This search looks among 8 crystals of four elements for one whose minimum direct gap is 4.0 eV within 0.1 eV, calculating candidates one by one with B3PW91 in PySCF 2.15.1. The crystal structures used here had been relaxed beforehand with a different method, PBEsol. For each candidate, the mean atomic mass is already available, as shown in the following table.

| candidate | mean atomic mass (u) |
|---|---|
| AlInAsP (R3m) | 61.92 |
| Cu3TeS3Cl (R3m) | 56.23 |
| GaInCu2O4 (P-3m1) | 46.95 |
| AlGa3As3P (Pm) | 61.49 |
| GaB3SbAs3 (Pmm2) | 56.08 |
| ScGaCu2O4 (P-3m1) | 38.22 |
| AlGaIn2N4 (P3m1) | 47.80 |
| AlGaCu2O4 (P-3m1) | 35.97 |

The choice of candidates was guided by earlier results for crystals of four elements, in which a higher mean atomic mass mostly came with a smaller minimum direct gap.

The first candidate is GaInCu2O4, whose minimum direct gap comes out as 3.0 eV.

Since the result lies below the target, we turn to a crystal with a lower mean atomic mass, namely AlGaCu2O4 (35.97 u), which yields 4.1 eV.

Its value matches the target of 4.0 eV within the tolerance, so this crystal is the one the search was looking for.